**Identification of a crystal with a prescribed minimum direct gap among crystals that contain oxygen**

Among 10 crystals that contain oxygen, a crystal with a minimum direct gap of 1.753 eV within 0.100 eV is sought. The candidates are calculated one after another with r2SCAN+D3(BJ) in the unnamed plane-wave code. The geometries used here had been obtained beforehand by relaxation with r2SCAN. Known values of the mean atomic mass for the candidates are collected in the following table.

```
candidate  structure  mean atomic mass (u)
Al2O3           R-3c                    20
Cs2BiSbO4         C2                    83
Na2BiSbO4         C2                    55
InGaZnO4         R3m                    45
SrTiO3        I4/mcm                    37
Ag2BiSbO4         C2                    76
LiTaO3           R3c                    47
ZnAlGaO4         R3m                    32
ScZnGaO4         R3m                    35
K2BiSbO4          C2                    59
```

Earlier results for crystals that contain oxygen show that those with a higher mean atomic mass mostly have a smaller minimum direct gap. This trend was used to guide the choice of candidates. A value of 2.311 eV is found for the first candidate, SrTiO3. The value is too high, and InGaZnO4, having a higher mean atomic mass of 45 u, is therefore examined. It gives 1.766 eV. This crystal is therefore the one that was sought, and the search was concluded after two runs.